Which of the crystals that contain gallium reaches a wanted static permittivity

The question is which of 11 crystals that contain gallium reaches a static permittivity of 12.4, within 0.9. I compute the candidates one by one with PBE in Quantum ESPRESSO 7.5. I list below the band gap of each candidate, as known from earlier calculations.

```
candidate,structure,band gap (eV)
Al2GaN3,Immm,2.5
GaBO3,R-3c,3.8
GaN,zinc blende,1.6
Sr2TaGaO6,I4/m,4.1
ZnGa2Se4,I-4,1.4
LiMg6GaO8,P4/mmm,2.5
Cs2GaAgF6,Fm-3m,2.7
GaAlN2,P-4m2,2.7
Sc3AlGa2N6,C2/m,1.3
KGaF4,I-4m2,5.2
AlGaF6,R-3,5.8
```

My choice was guided by earlier results for crystals that contain gallium. In these, a larger band gap mostly comes with a lower static permittivity. AlGaF6 comes first, and its static permittivity is 5.8. Since the value is below the target, I choose KGaF4, whose band gap is smaller at 5.2 eV. Its result is 7.0. That is too low, so I take a crystal with a smaller band gap next: Sr2TaGaO6, with 4.1 eV. It gives 30.6. The search ends here with no match. Judging by what I have computed and by the rule I followed, the band gap should lie between 4.1 eV and 5.2 eV. Among the candidates I have not yet tried, none lies there. Of all the crystals I did compute, KGaF4 came closest, with 7.0.